The target was an ionisation energy of 6.915 eV, within 0.100 eV, among 10 films with (001) faces that contain oxygen. Each candidate was calculated separately with PBEsol in VASP.

The following table gives the mean nearest-neighbour distance of the candidates, as found in earlier calculations.

```
candidate       crystal structure                    film  mean nearest-neighbour distance (Å)
Mg4ZnO5(001)                 Immm                   7.5 Å                                2.033
SiO2(001)                    C2/c                  13.7 Å                                1.594
ZrTiO4(001)                  C2/m                  14.4 Å                                1.923
BaCeO3(001)                  Pnma                   6.2 Å                                2.229
TaAlO4(001)                  C2/m                   6.2 Å                                1.867
HfO2(001)                  P2_1/c                   7.8 Å                                1.980
Si2Sn3O10(001)                  –  8 Å, Si at the surface                                1.813
LaGaO3(001)                  Pnma                   5.5 Å                                2.015
LuNbO4(001)                  P2/c                   7.8 Å                                1.928
TaInO4(001)                  P2/c                  10.3 Å                                1.942
```

For films with (001) faces that contain oxygen, earlier results showed that the ionisation energy was mostly lower where the mean nearest-neighbour distance was larger. The search made use of this.

Calculation began with TaInO4(001), whose ionisation energy came out at 6.761 eV.

The value lay below the target. ZrTiO4(001), with a smaller mean nearest-neighbour distance of 1.923 Å, was calculated next and gave 6.278 eV.

ZrTiO4(001) did not follow the expected trend. Its result lay further from the target, showing that more than the mean nearest-neighbour distance mattered, and the search continued from there. A result that low called for a smaller mean nearest-neighbour distance. The next candidate, Si2Sn3O10(001), with a mean nearest-neighbour distance of 1.813 Å, gave 7.728 eV.

The linear estimate from the last two results pointed to a mean nearest-neighbour distance of about 1.875 Å, and TaAlO4(001), whose mean nearest-neighbour distance was 1.867 Å, came closest of the remaining crystals. It gave 6.874 eV.

This crystal was the one sought, and no further candidates were examined.